## Which shear strain between [1-100] and [11-20] gives GaAgO2 (R-3m) the wanted minimum direct gap

Question: for which shear strain between [1-100] and [11-20] is the minimum direct gap of GaAgO2 (R-3m) equal to 1.76 eV, within 0.01 eV? I settle it with calculations at the PBEsol level in Quantum ESPRESSO. Only the following settings can be computed: 0, +2.25, +4.5 and +6.75 %.

The first run, at 0 %, gives 1.83 eV. Starting from the extreme setting gave a value that is too high, so I move inward to +4.5 %. The result is 1.76 eV. This satisfies the tolerance, so no further run is needed.